Minimum direct gap across films with (010) faces: a search for a target value

Which of 10 films with (010) faces has a minimum direct gap of 2.6 eV, within 0.1 eV? We calculate the minimum direct gap candidate by candidate with PBEsol in Quantum ESPRESSO.

The table below lists the mean nearest-neighbour distance of each candidate from earlier calculations.

```
candidate	crystal structure	film	mean nearest-neighbour distance (Å)
Zn2Cd3S5(010)	Cm	4.0 Å	2.33
TiO2(010)	Pbcn	8.2 Å	1.84
Cd3SeS2(010)	Imm2	6.3 Å	2.49
Zn3SeS2(010)	Imm2	11.6 Å	2.30
ScAlCu2O4(010)	C2/m	6.1 Å	1.84
Mg2CdO3(010)	Immm	6.7 Å	2.15
Pb2TeSe(010)	Pmc2_1	7.5 Å	2.90
Sc3AlInN5(010)	Cm	6.7 Å	2.13
NaLiAl2O4(010)	C2/m	4.3 Å	1.90
Mg3ZnO4(010)	C2/m	6.0 Å	1.99
```

Among films with (010) faces, a larger mean nearest-neighbour distance has mostly gone together with a smaller minimum direct gap in earlier results, and the search makes use of this. For Zn3SeS2(010), the first candidate, we obtain a minimum direct gap of 2.0 eV. To raise the result, we pick TiO2(010), whose mean nearest-neighbour distance is smaller at 1.84 Å. The calculation gives 2.7 eV. The value meets the target of 2.6 eV within the tolerance, so this crystal is the one we want.